Screening crystals that contain tellurium for a target effective hole mass

Problem: which of 10 crystals that contain tellurium has an effective hole mass of 0.261 mₑ, within 0.010 mₑ? The effective hole mass is calculated for one candidate at a time with PBE in Quantum ESPRESSO 7.5. Earlier calculations give the following values of minimum direct gap for the candidates.

```
candidate          minimum direct gap (eV)
ZnPb4Te3S2 (Cm)                        1.3
Mg3ZnTe3Se (R3m)                       1.7
Cd5TeSe4 (I-4m2)                       0.4
KScTeS (R3m)                           1.3
Be2Cd2Te3Se (R3m)                      0.8
Zn4CdTe4S (Imm2)                       0.9
Ba2TeO (R-3m)                          1.6
Zn7CdTe8 (R3m)                         0.8
MgZn3Te4 (Cm)                          1.2
ZnCdTe2 (P3m1)                         0.6
```

To guide the choice, we use a trend from earlier results for crystals that contain tellurium: those with a larger minimum direct gap mostly have a larger effective hole mass.

For KScTeS, the first candidate, the result is 0.347 mₑ. Too high, then. Next is Zn4CdTe4S, whose minimum direct gap of 0.9 eV is smaller, and it yields 0.185 mₑ. From a linear estimate, the target corresponds to a minimum direct gap near 1.1 eV. The closest remaining crystal is MgZn3Te4, at 1.2 eV, and its result is 0.259 mₑ. Since this crystal meets the target, the search is complete after three runs.